Selection among crystals of space group R3m by minimum direct gap

Among 14 crystals of space group R3m, a crystal is sought whose minimum direct gap is 0.84 eV ± 0.06 eV. Candidates are calculated one by one with HSE06@PBE in GPAW. The geometries were taken from a prior relaxation with r2SCAN+D3(BJ). The following table gives the known mean atomic mass of all candidates.

| candidate | mean atomic mass (u) |
|---|---|
| In2TeSe | 109.1 |
| HgPbTe2 | 165.7 |
| InTe | 121.2 |
| MoS2 | 53.4 |
| GaInSeS | 73.9 |
| WS2 | 82.7 |
| InSbSe3 | 94.7 |
| GaSe | 74.3 |
| Bi2Sb2Te5Se | 137.8 |
| InS | 73.4 |
| CdPbTe2 | 143.7 |
| GaTe | 98.7 |
| MoTeSe | 100.8 |
| HfSeS | 96.5 |

The choice is guided by earlier results for crystals of space group R3m, in which a higher mean atomic mass was mostly accompanied by a smaller minimum direct gap.

Run 1: Bi2Sb2Te5Se, 0.59 eV. Since the value lies below the target, InTe is chosen for its lower mean atomic mass of 121.2 u. It yields 0.85 eV. The tolerance is met, and this crystal is the one looked for. The search took two runs.